Which of 11 crystals that contain hafnium has a density of 6.5 g/cm³, within 0.3 g/cm³? The density is calculated with vdW-DF in SIESTA 5.4.2, one candidate at a time. The mean atomic mass of each candidate is known in advance, as the table shows:

| candidate | structure | mean atomic mass (u) |
|---|---|---|
| Hf2N2O | Cmc2_1 | 80.2 |
| HfO2 | Pca2_1 | 70.2 |
| HfTaC2 | P2/m | 95.9 |
| HfTaC2 | P-4m2 | 95.9 |
| ZrHf4N5 | I4/mmm | 87.5 |
| Zr3HfS8 | P-4m2 | 59.1 |
| HfN | rock salt | 96.2 |
| ZrHfTi2O8 | C222 | 41.1 |
| Zr2HfTiSe8 | Amm2 | 86.7 |
| Sr2HfRuO6 | I4/m | 55.1 |
| ZrHfO4 | Pc | 55.6 |

In earlier results for crystals that contain hafnium, those with a higher mean atomic mass mostly had a higher density. This rule shapes which candidate comes next. The search opens with HfN. Its density is 13.2 g/cm³. This is above the target. A candidate with a lower mean atomic mass should help, and ZrHfO4 has one, at 55.6 u. Its result is 7.8 g/cm³. A straight line through the last two results puts the target at a mean atomic mass of about 45.8 u. Of the candidates left, ZrHfTi2O8 comes nearest, at 41.1 u. It gives 5.1 g/cm³. The last two results define a straight line. It reaches the target at a mean atomic mass of roughly 48.6 u. Sr2HfRuO6, at 55.1 u, is the nearest candidate left, and it gives 6.7 g/cm³. This crystal is the one the search was looking for.